In this example we want to find the share of B replaced by Sn at which the distance to the site's neighbours of BP (wurtzite) comes to 2.35 Å, within 0.01 Å. We answer this with calculations using r2SCAN in VASP. Only 0, 2.78, 4.17 and 6.25 % are available as settings for the runs, and any answer must be chosen from among them.

Our first calculation, at 6.25 %, yields 2.37 Å. Since the first run sat at the edge of the available settings and its value was too high, all remaining candidates lie on one side. Of these, 2.78 % comes next, and it gives 2.33 Å.

If we draw a straight line through the two most recent results, it meets the target near 4.5 %. We therefore run at 4.17 %, the closest available setting, and get 2.35 Å. This is close enough to 2.35 Å to count as a match, so no further runs are needed. In total we made three runs.